Crystals that contain aluminium screened for a prescribed band gap

The aim is to identify which of 8 crystals that contain aluminium has a band gap of 4.501 eV within 0.100 eV. Candidates are calculated one after another with G0W0@PBE in VASP. The geometries are those obtained from an earlier relaxation with LDA.

The mean atomic mass of each candidate is already known and is listed in the following table.

```
candidate          mean atomic mass (u)
AlIn2SbAs2 (Imm2)                 88.04
GaAlP2 (P3m1)                     39.66
GaAlN2 (P3m1)                     31.18
AlInO3 (R3c)                      37.96
GaAlAs2 (P3m1)                    61.64
InAlN2 (Pmc2_1)                   42.45
GaAlSb2 (P3m1)                    85.06
ScAl2GaO6 (R3)                    26.46
```

Candidates are selected using a trend found in earlier results for crystals that contain aluminium: those with a higher mean atomic mass mostly have a smaller band gap. The first candidate is InAlN2, for which a band gap of 2.548 eV is obtained. This result is below the target, so a crystal with a lower mean atomic mass is taken next: GaAlN2, whose mean atomic mass is 31.18 u. It gives 4.490 eV. The search is complete after two runs: GaAlN2 gives 4.490 eV, which meets the target of 4.501 eV.